This section searches 15 crystals that contain aluminium for one whose effective electron mass is 0.883 mₑ, within 0.040 mₑ. Each candidate is calculated separately with PBE in VASP. For each candidate, the band gap has been determined in earlier calculations:

| candidate | structure | band gap (eV) |
|---|---|---|
| Sc6Al3InN10 | Amm2 | 0.39 |
| NaAlSi2O6 | C2/c | 5.24 |
| ScAlGa2In2N6 | Cm | 1.20 |
| ScAl2Ga3As6 | P31m | 0.67 |
| Al4BiSb3 | P-4m2 | 0.75 |
| Al4As3P | I-42m | 1.40 |
| Al5Sb3As2 | R3m | 0.47 |
| Al2GaInCu4O8 | P2/m | 1.11 |
| Mg6Al3BS12 | Pm | 2.71 |
| Al2Ga3SbAs4 | Imm2 | 0.37 |
| TaAlO4 | Pbcn | 3.29 |
| HfAl2PbO6 | Imm2 | 3.04 |
| Al2Ga3As5 | I-4m2 | 0.72 |
| YAlIn2N4 | I-42m | 1.09 |
| ZnAlInO4 | Imma | 2.00 |

Earlier results for crystals that contain aluminium show that a larger band gap mostly goes with a larger effective electron mass. This tendency guided the choice of candidates.

The search begins with Al2Ga3SbAs4, which gives 0.036 mₑ. The result lies below the target, so ZnAlInO4, whose band gap is larger at 2.00 eV, is calculated next. It yields 0.244 mₑ. To raise the result, a candidate with a larger band gap is selected: TaAlO4 (3.29 eV), giving 0.910 mₑ. Its value lies within the tolerance, and it is thus the crystal sought.